This search looks for the biaxial strain in its plane that gives WMoTe4 (single layer) a work function of 4.53 eV, within 0.01 eV. All runs use PBEsol in GPAW. The available settings are -1.5, -0.75, 0, +0.75 and +1.5 %, and no others can be run.

The first result, at +1.5 %, is 4.58 eV. With the first run at one end of the range and its value too high, the remaining choices all lie on one side. Running 0 % gives 4.47 eV. The last two runs, joined by a straight line, point to about +0.82 %. So we take +0.75 %, the closest available setting, which gives 4.53 eV. This falls inside the tolerance, so the search is finished.